Which of 9 crystals that contain tellurium reaches a band gap of 4.3 eV, within 0.1 eV? To answer this, the band gap is computed with G0W0@PBE in VASP for one candidate at a time. These calculations start from structures relaxed in a preceding step with r2SCAN.

The mean atomic mass of every candidate is already known and is listed in the table below.

| candidate | mean atomic mass (u) |
|---|---|
| BaTiTe3 (P3m1) | 114 |
| Sn2TeS3 (C2) | 77 |
| MgTe (zinc blende) | 76 |
| KPTeH2O3 (Cm) | 31 |
| Sn4Te2SeS (Pm) | 105 |
| LiInTe2 (I-42d) | 94 |
| HgPbTe2 (P3m1) | 166 |
| Zn4TeSe2S (P3m1) | 72 |
| Ga2HgTe4 (I-4) | 121 |

For crystals that contain tellurium, a higher mean atomic mass has mostly been found together with a smaller band gap in earlier results. The search uses this to decide which candidate to calculate next.

Starting the search, Sn4Te2SeS is calculated first and gives 1.0 eV.

This is too low, so the next candidate should have a lower mean atomic mass. The choice is KPTeH2O3, whose mean atomic mass is 31 u, and it gives 5.4 eV.

Since the result lies above the target, a crystal with a higher mean atomic mass is taken next: Zn4TeSe2S, at 72 u, which gives 1.2 eV.

The search finishes without success after three runs. The computed values, read together with the selection rule, narrow the expected mean atomic mass to the range from 31 u to 72 u, and no candidate that has not yet been run lies within it. The closest of the completed calculations was for KPTeH2O3, which gave 5.4 eV.